From 10 crystals of space group P-4m2, a crystal with a band gap of 1.75 eV, within 0.10 eV, is to be found. Candidates are calculated singly with r2SCAN+D3(BJ)-ATM in the unnamed plane-wave code. Earlier calculations give the following values of formation energy for the candidates.

```
candidate  formation energy (eV/atom)
Hg2SeS                          −0.25
YNbO4                           −3.25
LuNbO4                          −3.25
Mg3CdTe4                        −0.91
CdHg3Te4                        −0.26
ScNbO4                          −3.26
CuInS2                          −0.69
Mg2SeS                          −1.58
Zn2SeS                          −0.92
LaNbO4                          −3.08
```

The choice is guided by a trend seen in earlier results for crystals of space group P-4m2: as the formation energy rises, the band gap mostly falls.

1. A band gap of 2.29 eV is obtained for ScNbO4, the first candidate.
2. The result is too high. LaNbO4, whose formation energy is higher at −3.08 eV/atom, follows and gives 1.75 eV.

The search among the crystals ends here, since this one fulfils the condition.